### MoN (P6_3/mmc): search over biaxial strain in the (0001) plane for a target density

Target for MoN (P6_3/mmc): a density of 8.930 g/cm³, within 0.020 g/cm³. I change the biaxial strain in the (0001) plane and calculate each setting with MACE-MPA-0 in MACE. Runs are possible at -1, 0, +1 and +2 % and at no other setting.

I started at 0 % and got 9.189 g/cm³. So far the result is too high. I know that stretching a crystal usually lowers its density, so the next setting to try was +2 %. It gave 8.931 g/cm³. Close enough to 8.930 g/cm³. Search done.